Screening of crystals that contain titanium for a given transverse speed of sound

Objective: a transverse speed of sound of 4.497 km/s ± 0.080 km/s among 11 crystals that contain titanium. Method: SevenNet-l3i5 in SevenNet, one candidate per run.

Earlier calculations give the following values of volume per atom for the candidates.

<table>
<tr><th>candidate</th><th>structure</th><th>volume per atom (Å³)</th></tr>
<tr><td>TiNbAl5Co</td><td>P4/mmm</td><td>15.27</td></tr>
<tr><td>HfTi2WSi4</td><td>Pm</td><td>15.30</td></tr>
<tr><td>ScTiBi2O6</td><td>R3</td><td>13.41</td></tr>
<tr><td>ZrHf2TiN4</td><td>I-4m2</td><td>11.42</td></tr>
<tr><td>Hf2TiNbO8</td><td>Cmm2</td><td>12.16</td></tr>
<tr><td>Ti3Nb3Al2C4</td><td>P-3m1</td><td>13.22</td></tr>
<tr><td>Ti3CN2</td><td>C2/m</td><td>9.83</td></tr>
<tr><td>TiTaSi2Ge2</td><td>F222</td><td>15.48</td></tr>
<tr><td>SrEuTi2O6</td><td>Fm-3m</td><td>12.23</td></tr>
<tr><td>Zr2TiSiO8</td><td>Cmmm</td><td>11.28</td></tr>
<tr><td>Ti2S2O</td><td>P-6m2</td><td>15.71</td></tr>
</table>

The choice of candidates follows a trend seen earlier for crystals that contain titanium. Where the volume per atom is larger, the transverse speed of sound is mostly lower.

Run 1: Ti3CN2, 5.484 km/s. Since the result is above target, Hf2TiNbO8 is chosen for its larger volume per atom of 12.16 Å³. It gives 3.400 km/s. The last two results, joined by a straight line, point to a volume per atom of roughly 10.93 Å³. Next: Zr2TiSiO8 (11.28 Å³), result 4.673 km/s. Linear estimate from the last two points: volume per atom about 11.40 Å³. The closest remaining candidate is ZrHf2TiN4, at 11.42 Å³, which yields 3.536 km/s. Search stopped. Judging by the results and the rule that guided the search, the volume per atom of the wanted crystal should lie between 11.28 Å³ and 11.42 Å³. None of the candidates left untried has a volume per atom in that range. The closest result came from Zr2TiSiO8, at 4.673 km/s. In total, four runs were made.